We look for a crystal among 11 crystals that contain germanium whose longitudinal speed of sound is 4.36 km/s, within 0.20 km/s. The longitudinal speed of sound is calculated with PET-OMat-S, using UPET, for one candidate after the other. The table below collects the mean nearest-neighbour distance of the candidates, taken from earlier calculations.

```json
[
  {"candidate": "Ti3Ir3Si2Ge", "structure": "P-62m", "mean nearest-neighbour distance (Å)": 2.51},
  {"candidate": "BaSrGe", "structure": "half-Heusler", "mean nearest-neighbour distance (Å)": 3.42},
  {"candidate": "ZrGeSnC", "structure": "P3m1", "mean nearest-neighbour distance (Å)": 2.30},
  {"candidate": "GePb3C2", "structure": "Cm", "mean nearest-neighbour distance (Å)": 2.41},
  {"candidate": "Ge3TeSeS", "structure": "P3m1", "mean nearest-neighbour distance (Å)": 2.69},
  {"candidate": "Ge3N4", "structure": "Fd-3m", "mean nearest-neighbour distance (Å)": 1.94},
  {"candidate": "W2Mo2Si7Ge", "structure": "P4mm", "mean nearest-neighbour distance (Å)": 2.61},
  {"candidate": "Si5Ge3", "structure": "Pmm2", "mean nearest-neighbour distance (Å)": 2.40},
  {"candidate": "ZrSi3Ge2N8", "structure": "R-3m", "mean nearest-neighbour distance (Å)": 1.92},
  {"candidate": "Ge3C", "structure": "P-3m1", "mean nearest-neighbour distance (Å)": 2.12},
  {"candidate": "SiGeSn2", "structure": "Imm2", "mean nearest-neighbour distance (Å)": 2.54}
]
```

Earlier results for crystals that contain germanium show that those with a larger mean nearest-neighbour distance mostly have a lower longitudinal speed of sound. We use this to guide the choice of the next candidate. A first calculation for ZrSi3Ge2N8 gives 9.13 km/s. The value lies above the target. We therefore choose a crystal with a larger mean nearest-neighbour distance, namely Ge3TeSeS (2.69 Å), which gives 3.40 km/s. The linear estimate from the last two results is a mean nearest-neighbour distance of about 2.56 Å. The closest remaining candidate is SiGeSn2, with 2.54 Å, and it yields 4.34 km/s. That is close enough to 4.36 km/s, and the search among the crystals is complete.